The strain along [0001] under uniaxial stress at which Si9Ge5 (R3m) reaches the wanted volume per atom

The aim was a volume per atom of 21.378 Å³ for Si9Ge5 (R3m), within 0.020 Å³, by adjusting the strain along [0001] under uniaxial stress. All runs were PBE calculations in VASP 6.6.1. We can run at -1.5, -0.75, 0, +0.75 and +1.5 %, but not at anything in between or beyond those.

A first calculation at 0 % came out at 21.482 Å³.

Because stretching a crystal usually gives it more volume, a value that is too high tells you which side of the range to search. I therefore went to −0.75 % and got 21.372 Å³.

That falls within the tolerance, so no further runs were needed.

Exactly 21.378 Å³ would, by interpolation between the runs, correspond to about −0.709 %.